I tried to determine the strain along [0001] under uniaxial stress at which Pb4SeS3 (R-3m) reaches a band gap of 0.34 eV, allowing a deviation of 0.01 eV. All runs were done with PBE in the unnamed code. I could only run the calculations at -2.4, -1.6, -0.8 and 0 %.

I began with a run at 0 %, which gave 0.47 eV. I began with the extreme setting, but the value it gave was too high. All remaining settings lay on one side of it. With -1.6 % I obtained 0.34 eV. That is close enough to the target of 0.34 eV, and the search ended after two runs.